# Finding the biaxial strain in the (0001) plane that gives W2Mo2Se7S (P3m1) a chosen minimum direct gap

The question here is at which biaxial strain in the (0001) plane the minimum direct gap of W2Mo2Se7S (P3m1) comes within 0.010 eV of 2.736 eV. I answered it with PBE0@PBE calculations in GPAW. The structures used here were relaxed beforehand with PBE+D3(BJ). My runs can be set up at -1.5, -1, -0.5 and 0 % and nowhere else.

I started at 0 %, which gives 2.542 eV.

The first run was at an extreme setting and gave a value that was too low. Only settings on one side of it remain, so I continued with -0.5 %, which gives 2.612 eV.

Drawing a straight line through the last two points puts the target at about -1.39 %. At -1.5 %, the closest available setting, the result is 2.741 eV.

This is within the tolerance, so I ended the search here.